I searched 8 crystals that contain yttrium for a c-axis Drude plasma energy of 2.5 eV, allowing 0.2 eV. The calculations were made with r2SCAN in the unnamed plane-wave code, one candidate after another.

Earlier calculations provide the volume per atom for all of the candidates, which I list here.

```
candidate,volume per atom (Å³)
Y3N2 (R-3m),18.5
YRh2Si2 (I4/mmm),16.3
Y2B (R-3m),26.6
YNi2P2 (I4/mmm),13.9
YGa2 (P6/mmm),20.8
YC2 (I4/mmm),13.9
YZrN2 (R-3m),13.1
YPd2Si2 (I4/mmm),17.0
```

For crystals that contain yttrium, earlier results indicate that the c-axis Drude plasma energy is mostly lower where the volume per atom is larger. The choice of candidates followed this. I began with YPd2Si2, whose c-axis Drude plasma energy came out as 6.9 eV. That is too high, so I took a crystal with a larger volume per atom next: Y2B, with a volume per atom of 26.6 Å³. It gave 2.4 eV. This is the crystal I was looking for, so the search ends here.